## A computational search of crystals with the rock-salt structure for a specified lattice parameter a

We search 12 crystals with the rock-salt structure for one with a lattice parameter a of 6.9779 Å to within 0.0700 Å, computing each candidate in turn with AM05 in Quantum ESPRESSO. The following table gives the known mean atomic mass of every candidate.

| candidate | mean atomic mass (u) |
|---|---|
| PbTe | 167 |
| BaTe | 132 |
| SrO | 52 |
| MgS | 28 |
| ScAs | 60 |
| BaO | 77 |
| TaC | 96 |
| LaTe | 133 |
| BiSe | 144 |
| CdO | 64 |
| MgSe | 52 |
| ScSb | 83 |

Prior data on crystals with the rock-salt structure link a higher mean atomic mass with a larger lattice parameter a in most cases. This relation directs the search.

First, MgS is calculated, yielding 5.1961 Å. To raise the result, the search moves to a higher mean atomic mass with BaTe (132 u), which gives 6.9976 Å. After two runs, this crystal is identified as the one sought.